The task is to find, among 10 crystals that contain gallium, a crystal whose minimum direct gap is 0.96 eV to within 0.04 eV. Each candidate is calculated separately using FLEUR with LDA. I did not relax the structures in this step. They come from an earlier relaxation with PBE+D3(BJ).

The following table lists the known mean atomic mass for each candidate.

| candidate | mean atomic mass (u) |
|---|---|
| GaInSe2 (R3m) | 85.62 |
| GaSBr (Pmmn) | 60.56 |
| Ga4TeSeS2 (P3m1) | 68.70 |
| GaInS2 (P-3m1) | 62.17 |
| GaN (P6_3mc) | 41.87 |
| GaBAsN (P-6m2) | 42.37 |
| GaInS2 (Pm) | 62.17 |
| Ga2SeS (P6_3mc) | 62.62 |
| GaInS2 (R3m) | 62.17 |
| GaInSeS (P3m1) | 73.89 |

To choose the next candidate, I relied on earlier results for crystals that contain gallium: in these, a higher mean atomic mass mostly comes with a smaller minimum direct gap. The first calculation, for Ga4TeSeS2, gives 0.20 eV. Since the result is too low, I moved to GaN, whose mean atomic mass is lower at 41.87 u. The result is 1.28 eV. Above target, so the next candidate is GaSBr, with a higher mean atomic mass of 60.56 u. It gives 1.30 eV. For GaSBr the value moved the wrong way, contrary to what the rule of thumb suggests. So the mean atomic mass does not decide everything, and I carry on. Since the result is too high, I moved to Ga2SeS, whose mean atomic mass is higher at 62.62 u. The result is 0.97 eV. This crystal meets the target of 0.96 eV, and I stopped the search here.